# Tuning the lattice parameter c of CdPd5Se (P4/mmm) by share of Pd replaced by Pt

For CdPd5Se (P4/mmm), the share of Pd replaced by Pt is adjusted until the lattice parameter c comes to 7.1677 Å, within 0.0040 Å. The lattice parameter c is calculated with PET-OMat-S in UPET 0.3.1. Runs are available only at 0, 5, 10 and 20 %.

The search starts at 0 %. The result is 7.1344 Å. The starting setting was the most extreme one available. Its value fell short of the target. Settings on the far side do not exist, so the search moved the other way. With 10 %, the value is 7.1702 Å. This is within the tolerance of the target, so the search stops. Interpolation between the runs puts an exact 7.1677 Å at about 9.30 %.